This search seeks the pressure at which the lattice parameter c of Ti7C3N4 (I4mm) equals 29.6389 Å within 0.0080 Å, computed with PBEsol in VASP. Calculations are available only at 0, 1.5, 3 and 4.5 GPa.

The run at 0 GPa returns 29.7424 Å. With the value too high, the next step follows from physics: pressure usually shortens the lattice parameters. Hence 1.5 GPa, giving 29.6903 Å. A linear estimate from the last two runs points to about 3.0 GPa. We run the nearest setting, 3 GPa, and obtain 29.6396 Å. This meets the target: 3 GPa gives 29.6396 Å, after three runs in total.